I searched 11 crystals of space group C2/m that contain selenium for a mean nearest-neighbour distance of 3.1361 Å, with a tolerance of 0.0300 Å, calculating one candidate at a time with r2SCAN in VASP.

These are the candidates and their mean atomic mass, which I already had.

```
candidate   mean atomic mass (u)
ZrPtSn2Se8                    96
Sn6Te5Se                     119
Ge4SeS3                       58
Cd4PbSe5                     105
Sr2PtSeO6                     55
Ge6Te2Se3S                    80
Pb3Te2Se                     159
IrSe2                        117
Pb4SeS3                      125
Sn4TeSeS2                     93
Sn4SeS3                       81
```

Among crystals of space group C2/m that contain selenium, a higher mean atomic mass has mostly gone with a larger mean nearest-neighbour distance in earlier results. I relied on that when picking candidates.

The first candidate is ZrPtSn2Se8, and its mean nearest-neighbour distance comes out as 2.6021 Å. To bring the value up, Pb3Te2Se is chosen for its higher mean atomic mass (159 u). Result: 3.1544 Å. This is the one, and the search ends here.